# Dependence of the work function of Zr2Al (I4/mcm) on the thickness of a film with (101) faces

The question here is which thickness of a film with (101) faces gives Zr2Al (I4/mcm) a work function of 4.115 eV, within 0.010 eV. It is answered by a series of LDA calculations in CP2K. Before these calculations, the structures had been relaxed with PBE. Calculations are available only at the settings 4.2, 8.5, 12.7 and 16.9 Å.

The first run, at 16.9 Å, gives 3.914 eV. The result of the first run, made at an end of the range, is too low. Only settings on one side are left, and 12.7 Å comes next, giving 3.916 eV. Since the previous step was in the right direction but too short, the search goes further, to 4.2 Å, where the result is 4.122 eV. Since this value is within the tolerance of the target value, no further runs are needed.